Which of 15 films that contain selenium has an ionisation energy of 4.743 eV, to within 0.080 eV? The ionisation energy is calculated for one candidate after another with HSE06@PBE in GPAW. All structures come from an earlier relaxation with PBE.

Listed here is band gap for the candidates, as found in earlier calculations.

```
candidate,crystal structure,film,band gap (eV)
Ga2SeS2(100),Imm2,3.7 Å,3.456
Li3LaSeC(11-20),P3m1,6.1 Å,1.580
Pb3TeSeS(010),Imm2,9.5 Å,1.205
SnPbSeS(11-20),R3m,12.8 Å,1.336
ZnCdSeS(11-20),P3m1,6.2 Å,2.940
BaAg2SnSe4(001),I222,12.9 Å,1.411
NaLaSeO(11-20),R3m,6.0 Å,2.642
MgSe(110),rock salt,3.9 Å,2.607
Cs3RbK2Au6Se6(010),–,"11 Å, K at the surface",2.392
GaTlTeSe(100),P4/mbm,12.7 Å,1.065
Bi2Se3(100),Pnma,5.8 Å,1.569
Cd2HgSeS2(11-20),P3m1,8.5 Å,1.963
Pb2SeS(110),P4/mmm,9.2 Å,1.254
ZnIn2Se4(101),I-42m,15.7 Å,1.667
Zn2CdSe2S(010),Cm,6.1 Å,2.739
```

In earlier results for films that contain selenium, band gap and ionisation energy mostly rise together: a larger band gap goes with a higher ionisation energy. This guides the choice.

The search begins with Zn2CdSe2S(010), which gives 6.448 eV.

Too high. Next is SnPbSeS(11-20), whose band gap of 1.336 eV is smaller, with a result of 4.836 eV.

From the last two results, a straight line points to a band gap of about 1.255 eV. Closest to that is Pb2SeS(110), with 1.254 eV, which gives 4.775 eV.

That matches 4.743 eV closely enough, so the search stops after three runs.